## Screening sheets that contain indium for a chosen minimum direct gap

Out of 11 sheets that contain indium, which one has a minimum direct gap of 1.328 eV within 0.050 eV? Candidates are calculated one at a time with PBE+D3(BJ) in Quantum ESPRESSO to answer this. From earlier calculations, the mean nearest-neighbour distance of each candidate is already known:

| candidate | form | mean nearest-neighbour distance (Å) |
|---|---|---|
| In2BrClO2 | 2 layers | 2.302 |
| GaInO2 | single layer | 2.039 |
| InAgCl4 | 2 layers | 2.560 |
| InSb3Te3Se3 | single layer | 2.846 |
| In4Se3S | single layer | 2.614 |
| InCuTe2 | 2 layers | 2.792 |
| GaInSe2 | turned 180°, Se over Se | 2.574 |
| In2S3 | 3 layers | 2.581 |
| InSe | 4 layers | 2.688 |
| InS | parallel, S over a hollow | 2.532 |
| GaIn3S4 | single layer | 2.460 |

In earlier results for sheets that contain indium, those with a larger mean nearest-neighbour distance have mostly had a smaller minimum direct gap, and this guides the choice here.

The search begins with In2BrClO2, for which the minimum direct gap is 2.192 eV.

The result is too high, so a crystal whose mean nearest-neighbour distance is larger comes next. That is InSe (2.688 Å), which gives 1.305 eV.

This is the crystal we were looking for, so the search stops here.